### Which share of Sn replaced by Ge gives SnO2 (rutile) the wanted mean nearest-neighbour distance

This exercise finds the share of Sn replaced by Ge giving SnO2 (rutile) a mean nearest-neighbour distance of 1.9209 Å, within 0.0040 Å. All runs are SevenNet-l3i5 calculations in SevenNet. The choice of settings is limited to 0, 25, 50, 75 and 100 %.

Starting at 50 % gives 1.9333 Å. Since the value is too high and the direction is unknown, we try 100 %. This gives 1.9001 Å.

From the last two runs, a linear estimate gives roughly 69 %. The nearest setting is 75 %, with a result of 1.9222 Å. This meets the target of 1.9209 Å within the tolerance, and the search stops.